Which of 14 crystals of four elements has a Debye temperature of 209 K, within 10 K? To find out, we calculate the Debye temperature of one candidate after another with PET-OMAD-S in UPET 0.3.1.

The following table lists the candidates together with their known mean atomic mass.

| candidate | mean atomic mass (u) |
|---|---|
| KNaHgTe2 (P-4m2) | 103.58 |
| Na2HfMoO6 (R3) | 41.64 |
| Hf2TaVC2 (Cm) | 102.15 |
| GaInBAs3 (P3m1) | 70.02 |
| CuAgPdBi (P3m1) | 121.70 |
| GaCuSeS (Cc) | 61.08 |
| Ta2Nb2VN5 (C2/m) | 66.87 |
| AgSbTeSe (R3m) | 109.05 |
| K3LaY2Te6 (C2/m) | 99.97 |
| GaIn4BSb6 (Cm) | 105.86 |
| ScTaCd2As2 (F222) | 100.09 |
| ZnCd3Te3Se (R3m) | 108.05 |
| Hg2Pb6Se5S3 (Pm) | 133.46 |
| Li2TaNbO6 (R-3) | 38.37 |

In earlier results for crystals of four elements, crystals with a higher mean atomic mass were mostly found to have a lower Debye temperature. This is taken into account when selecting the next candidate. Starting with ZnCd3Te3Se, we obtain a Debye temperature of 175 K. That is below the target, so we choose Hf2TaVC2, whose mean atomic mass of 102.15 u is lower. It gives 359 K. Following a straight line through the last two results, the target should lie near a mean atomic mass of 106.96 u. The closest remaining candidate, GaIn4BSb6 at 105.86 u, gives 203 K. This is the crystal that was looked for, so the search ends here.